**Progress report: pressure and the lattice parameter c of Mg2Zn3O5 (I-4m2)**

This part concerns Mg2Zn3O5 (I-4m2). Using PBE calculations in VASP, I search for the pressure at which its lattice parameter c is 22.5958 Å, give or take 0.0400 Å. Runs are possible only at 0, 3, 6 and 12 GPa, so the answer has to come from these settings.

I started at 0 GPa, which gives 22.8233 Å. The value so far was too high. Since pressure usually shortens the lattice parameters, I moved to 6 GPa, on the side this points to, and obtained 22.4032 Å.

Drawing a straight line through the last two results, I estimate the target at roughly 3.2 GPa. I ran the closest available setting, 3 GPa, and got 22.6112 Å. That is close enough to the target of 22.5958 Å, and the search ends here.

The runs described in this report are summarised below in the order they were made.

\begin{tabular}{lr}
\hline
pressure (GPa) & c (Å) \\
\hline
0 & 22.8233 \\
6 & 22.4032 \\
3 & 22.6112 \\
\hline
\end{tabular}